The question here: at what biaxial strain in the (001) plane does the volume per atom of B2AsN (P-4m2) reach 9.638 Å³, within 0.010 Å³? We answer it with HSE06 calculations in the unnamed plane-wave code. In this set of calculations, runs are possible at 0, +0.5, +1 and +1.5 % and nowhere in between.

Our first calculation is at 0 %, and it gives 9.414 Å³. We are too low at the moment. Recall that stretching a crystal usually gives it more volume. Following that, we try +0.5 % next, which gives 9.488 Å³. Drawing a straight line through the last two results, we expect the target at about +1.51 %. At +1.5 %, the nearest setting we can use, the result is 9.634 Å³. This is within the tolerance, and no further runs are needed.